Here 13 crystals of two elements are screened for an elastic constant C33 of 127.8 GPa, with a tolerance of 10.0 GPa, by calculating one candidate after the other with PET-MAD-S 1.6 in UPET 0.3.1.

Here are the values of mean nearest-neighbour distance for the candidates, all from earlier calculations:

| candidate | mean nearest-neighbour distance (Å) |
|---|---|
| Al5W (P6_322) | 2.7393 |
| Pd2Pb3 (P-3m1) | 2.9295 |
| Nb4Cu3 (P6/mmm) | 2.5791 |
| Sc2Ga (P6_3/mmc) | 2.8672 |
| NbAs (NiAs type) | 2.6307 |
| V2N (I4_1/amd) | 1.9314 |
| Ti6Ta (I4/mmm) | 2.8303 |
| GaP (wurtzite) | 2.3578 |
| YPb2 (P6/mmm) | 3.2289 |
| InAs (wurtzite) | 2.6423 |
| Ge4C (I-4m2) | 2.2405 |
| TeO3 (R-3c) | 1.9317 |
| SiGe (P6_3mc) | 2.3952 |

Since earlier results for crystals of two elements show that a larger mean nearest-neighbour distance mostly comes with a lower elastic constant C33, that relation is used to decide which candidate to try. The first candidate is Pd2Pb3, and its elastic constant C33 comes out at 75.2 GPa. Being too low, this calls for a candidate with a mean nearest-neighbour distance that is smaller. Al5W, at 2.7393 Å, gives 273.2 GPa. The last two results, joined by a straight line, suggest a mean nearest-neighbour distance of about 2.8790 Å. That makes Sc2Ga the next choice, with 2.8672 Å, and it returns 128.5 GPa. Since this meets the target value 127.8 GPa, the search is finished.